At which biaxial strain in the (100) plane does TiSn3Se2S6 (C2) reach a volume per atom of 22.937 Å³, within 0.040 Å³? We settle this with PBEsol calculations done in VASP. We can run the calculation at -1.6, -0.8, 0, +0.8 and +1.6 %, but not at settings between these values.

Our first calculation was done at 0 %. It gives 23.115 Å³. Our current value was too high. Physics helps here: stretching a crystal usually gives it more volume. That fixes the side of the next setting, −0.8 %, and the run there gave 22.921 Å³. That meets the target of 22.937 Å³ within the tolerance, which ends the search after two runs. Interpolated between the calculated points, the value 22.937 Å³ is reached at roughly −0.734 %.